This search looked among 8 crystals of space group R3m for one with an estimated Vickers hardness of 7.16 GPa, within 0.10 GPa. Candidates were calculated one after another using PBEsol in the unnamed code. Values of the bulk modulus were available from earlier calculations for all candidates. They are collected in the table below.

| candidate | bulk modulus (GPa) |
|---|---|
| In5Sb3P2 | 49 |
| Ga3In2As2P3 | 69 |
| In7Sb2As4P | 52 |
| AlGa4As2P3 | 79 |
| Al3GaSb3P | 59 |
| GaIn3Sb2P2 | 55 |
| Al2AsP | 79 |
| SiGe4SnN8 | 231 |

Earlier results for crystals of space group R3m showed that those with a higher bulk modulus mostly had a higher estimated Vickers hardness. This guided the choice of candidates. The search began with Ga3In2As2P3, whose estimated Vickers hardness came out as 5.75 GPa. Since the value was too low, AlGa4As2P3 was calculated next, as its bulk modulus of 79 GPa was higher. The result was 7.18 GPa. This crystal met the target of 7.16 GPa and was therefore the one sought.